# How the biaxial strain in the (001) plane controls the volume per atom of Fe2PdIr (P4/mmm)

The target is a volume per atom of 13.37 Å³ for Fe2PdIr (P4/mmm), with a tolerance of 0.02 Å³. The setting to be varied is the biaxial strain in the (001) plane. All runs use PBE in VASP 6.6.1. The choice of setting is limited. A run can be made at -1.6, -0.8, 0, +0.8 and +1.6 % only.

The search starts at 0 %, which gives 13.57 Å³. So far the result is too high. It is known that stretching a crystal usually gives it more volume. The search therefore moves to −0.8 %. The value there is 13.47 Å³. A linear estimate from the last two results points to about −1.60 %. We take the closest setting, −1.6 %, and obtain 13.37 Å³. The target is reached at −1.6 %, with 13.37 Å³. In total, three runs were needed.

The runs described so far are gathered in the table below, in their original order.

| strain (%) | volume per atom (Å³) |
|---|---|
| 0 | 13.57 |
| −0.8 | 13.47 |
| −1.6 | 13.37 |